Which strain along [0001] under uniaxial stress gives Hg2TeSe (R3m) the required transverse strain

The task is to find the strain along [0001] under uniaxial stress at which the transverse strain of Hg2TeSe (R3m) reaches 0.3 %, within 0.1 %. PBE calculations in VASP provide the answer. The available runs cover -2, -1, +1 and +2 % and no settings in between.

The first run, at +2 %, gives −0.6 %. The current result is too low, and a crystal that is stretched in one direction usually shrinks across it. The search therefore tries −1 % next and obtains 0.3 %. The result lies within the tolerance, which ends the search after two runs.